### Searching crystals that contain nitrogen for one with the wanted mean nearest-neighbour distance

To find which of 17 crystals that contain nitrogen has a mean nearest-neighbour distance within 0.02 Å of 2.20 Å, I calculated the candidates in turn with PBEsol, using VASP 6.6.1.

These are the candidates, each with its known mean atomic mass:

| candidate | structure | mean atomic mass (u) |
|---|---|---|
| Si3Pb3N8 | Pm | 58 |
| LuAl2CNO | R-3m | 45 |
| AlBPN | I2_12_12_1 | 21 |
| Ba2H3NO6 | P-62m | 32 |
| B3As2N | P3m1 | 33 |
| ZrSiCN | P4/mmm | 36 |
| Al2B2SbN3 | Cm | 30 |
| GaB2SbN2 | Cm | 40 |
| YSc2N3 | C2/c | 37 |
| Al3InN4 | Cm | 31 |
| TiMo3N4 | P6_3/mmc | 49 |
| TaV7N8 | Fmm2 | 41 |
| Si3Ge2SnN8 | C2 | 33 |
| Ga3In3As4N2 | Pm | 73 |
| ZrNb3N4 | R-3m | 53 |
| Sc2GaInN4 | Cm | 41 |
| CdAgN | P6_3/mmc | 78 |

The choice was guided by earlier results on crystals that contain nitrogen: those with a higher mean atomic mass mostly also have a larger mean nearest-neighbour distance. The first candidate was Ga3In3As4N2. Its mean nearest-neighbour distance is 2.25 Å. That was too high. I tried ZrNb3N4 next, with a mean atomic mass of 53 u, which is lower, and found 2.20 Å. So this is the crystal I was looking for, and I stopped after two runs.